We look for the strain along [100] under uniaxial stress that gives MoO3 (P2_1/m) a band gap of 1.304 eV, within 0.070 eV. Each run is a PBEsol calculation in SIESTA 5.4.2. Structure relaxation was a separate step. It used another method, r2SCAN+rVV10. The available settings are -3, -1.5, 0, +1.5 and +3 %. No other values can be used.

First we calculate at -3 %. This gives 1.187 eV. Our first run took an end setting. The value came out too low. So we can only move in one direction. We try -1.5 % and get 1.521 eV. Settings -3 % and -1.5 % sit next to each other. The target 1.304 eV falls between their results. Neither is close enough. The nearer one is -3 %, with 1.187 eV. Drawing a line between them, we reach the target at about -2.5 %.